### Share of Ni replaced by Cu as a means of setting the mean nearest-neighbour distance of Ni (fcc)

The aim here is to find the share of Ni replaced by Cu for which Ni (fcc) has a mean nearest-neighbour distance of 2.5741 Å, within 0.0040 Å, using MACE-MPA-0 calculations in MACE. Runs are limited to 0, 25, 50, 75 and 100 %, and no intermediate settings are available.

At 25 %, the starting point, the result is 2.5105 Å. Because this is below the target and one run cannot show the trend, a second run at 0 % is needed. It yields 2.4900 Å.

The direction was wrong, so the search continues on the other side, at 75 %. It yields 2.5494 Å. Moving further in the same direction, to 100 %, is the next step, since the last one was right but insufficient. It gives 2.5738 Å. The deviation from the target is now within the tolerance. In all, four runs were made.